Cr3GaO (Pm-3m): the pressure that gives a mean nearest-neighbour distance of 2.0233 Å within 0.0020 Å is sought. Each run uses PBEsol in VASP 6.6.1. The available settings are 0, 5, 10 and 15 GPa, and no others can be run.

Starting at 15 GPa: 2.0120 Å. Current result: too low. Because pressure usually brings the atoms closer together, 5 GPa is the setting to try next. The run gives 2.0355 Å. Straight-line estimate: 10.2 GPa. Next run at 10 GPa, the nearest available, returns 2.0233 Å. Close enough to the target of 2.0233 Å. Search finished.

Below is each run from this entry, listed in the order it was made.

| pressure (GPa) | mean nearest-neighbour distance (Å) |
|---|---|
| 15 | 2.0120 |
| 5 | 2.0355 |
| 10 | 2.0233 |